Search among films that contain niobium for a target work function

Which of 14 films that contain niobium has a work function of 3.896 eV, within 0.050 eV? Work function is calculated for one candidate at a time with PBEsol in the unnamed code. The mean nearest-neighbour distance of each candidate is known from earlier calculations:

| candidate | crystal structure | film | mean nearest-neighbour distance (Å) |
|---|---|---|---|
| Nb8Ru(101) | I4/mmm | 6.1 Å | 2.6063 |
| TaNb3V2C6(100) | C2/m | 9.2 Å | 2.0952 |
| TiNbC(11-20) | P3m1 | 7.6 Å | 2.0634 |
| NbGe2(11-20) | P6_222 | 5.8 Å | 2.6193 |
| Zr3Hf4NbSi8(001) | – | 12 Å, Nb at the surface | 2.5361 |
| Nb2Al3Ni(10-10) | P6_3/mmc | 13.3 Å | 2.5526 |
| TiTa2Nb2N5(100) | C2/m | 3.5 Å | 2.0351 |
| MgNbPt2(110) | P4/mmm | 10.1 Å | 2.7383 |
| Nb4C3(11-20) | R-3m | 6.2 Å | 2.0836 |
| TiNbSi4(010) | Amm2 | 7.0 Å | 2.4660 |
| Nb2Cr2CN(010) | P2_1/m | 9.1 Å | 2.0137 |
| TaNbN2(110) | Cmc2_1 | 4.1 Å | 2.0708 |
| NbVSe4(001) | P2_1/c | 11.5 Å | 2.3960 |
| Ti3NbCN3(11-20) | R3m | 7.6 Å | 2.0270 |

Trend used for selection, valid for films that contain niobium: a larger mean nearest-neighbour distance usually goes with a larger work function, according to earlier results.

Candidate 1: TaNbN2(110), result 3.075 eV. The value is too low. Zr3Hf4NbSi8(001), whose mean nearest-neighbour distance is larger at 2.5361 Å, is calculated next and gives 3.591 eV. The result falls short of the target. The next choice, MgNbPt2(110), has a larger mean nearest-neighbour distance of 2.7383 Å and gives 4.442 eV. Linear estimate from the last two results: mean nearest-neighbour distance ≈ 2.6086 Å. Nearest remaining candidate: Nb8Ru(101) (2.6063 Å), result 3.725 eV. A straight line through the last two results puts the target at a mean nearest-neighbour distance of about 2.6378 Å. Of the candidates left, NbGe2(11-20) comes nearest, at 2.6193 Å, and it gives 4.215 eV. No untried candidate has a mean nearest-neighbour distance in the interval from 2.6063 Å to 2.6193 Å, which is where the results so far and the search rule place the wanted crystal. The search therefore ended without finding it. The closest result was 3.725 eV, obtained for Nb8Ru(101).